This search covers 10 crystals that contain mercury. The target is a formation energy of −0.226 eV/atom, with a tolerance of 0.010 eV/atom, and I calculate the candidates singly with optB86b-vdW in VASP.

Here is the mean atomic mass of every candidate, known in advance.

```
candidate         mean atomic mass (u)
Zn3HgTeSe2S (Pm)                  89.3
LiMgHgPd (F-43m)                  84.6
K2Hg7 (P-3m1)                    164.7
GaHgTe2 (I4/mcm)                 131.4
Rb2Hg7 (P-3m1)                   175.0
Hg5Se3S2 (I-4m2)                 130.4
HgGeS (P3m1)                     101.8
Mg2Hg3SeS4 (R3m)                  85.8
HgS (wurtzite)                   116.3
Cd2HgSeS2 (P3m1)                  94.8
```

For crystals that contain mercury, the formation energy is mostly higher where the mean atomic mass is higher, according to earlier results. This guided my choice. Starting with GaHgTe2, I get −0.109 eV/atom for the formation energy. Above target, so the next candidate is HgS, with a lower mean atomic mass of 116.3 u. It gives −0.182 eV/atom. A straight line through the last two results puts the target at a mean atomic mass of about 107.2 u. Of the remaining candidates, HgGeS comes nearest (101.8 u), and it gives −0.226 eV/atom. With this result, I have found the crystal I was looking for, after three runs.